For TiSi2 (Cmcm), which thickness of a film with (001) faces brings the density of states near the Fermi level to 0.506 states/eV per atom, give or take 0.020 states/eV per atom? We find out by running LDA in VASP. Keep in mind that the runs are limited to 3.5, 5.3, 7.1 and 8.8 Å.

The first run, at 3.5 Å, gives 0.725 states/eV per atom.

We started at the edge of the range and landed too high. From here the search can only go one way, so we try 7.1 Å. This gives 0.452 states/eV per atom.

The target now lies between the results at 3.5 Å and 7.1 Å, so we try 5.3 Å, which lies in between. It gives 0.507 states/eV per atom.

That meets the target, so we stop after three runs.